Calculations at the PBE+U level in VASP are used here to find, one by one, which of 10 crystals of two elements has a minimum direct gap of 2.80 eV, within 0.10 eV. The crystal structures used here had been relaxed beforehand with PBE.

The table gives the known mean atomic mass of every candidate.

| candidate | structure | mean atomic mass (u) |
|---|---|---|
| TiO2 | I4_1/amd | 26.6 |
| Al2O3 | R-3c | 20.4 |
| NiO | P4_2/mmc | 37.3 |
| NiF2 | rutile | 32.2 |
| MnF2 | rutile | 31.0 |
| FeF2 | rutile | 31.3 |
| Ga2O3 | R-3c | 37.5 |
| ZnS | P6_3mc | 48.7 |
| In2O3 | R-3c | 55.5 |
| MnP4 | P-1 | 35.8 |

For crystals of two elements, earlier results indicate that minimum direct gap mostly falls where mean atomic mass is higher. The search uses this to pick candidates. For the first candidate, Al2O3, the minimum direct gap comes out at 5.85 eV. Since the result is too high, Ga2O3 is chosen next for its higher mean atomic mass of 37.5 u, and it gives 2.62 eV. Joining the last two results by a straight line gives a mean atomic mass of about 36.5 u. MnP4, with 35.8 u, is nearest among those left and yields 1.21 eV. Against the rule of thumb, MnP4 lands further from the target, which shows that mean atomic mass alone does not decide. The search continues. Since the result is too low, TiO2 is chosen next for its lower mean atomic mass of 26.6 u, and it gives 2.80 eV. The search is complete after four runs, since this crystal meets the target.